MnFeNi6 (P4/mmm): matching a target lattice parameter a by varying the pressure

The task was to set the pressure so that MnFeNi6 (P4/mmm) had a lattice parameter a of 3.535 Å, within 0.003 Å. Calculations with MEAM in LAMMPS 22 Jul 2025 answered it. We could run the calculations at 0, 2.5, 5 and 10 GPa and at no other settings.

We started at 0 GPa. The result was 3.553 Å.

We had a value that was too high. The physics was clear: pressure usually shortens the lattice parameters. So 2.5 GPa came next. Its result was 3.537 Å.

The result was close enough to the target of 3.535 Å. The search ended after two runs.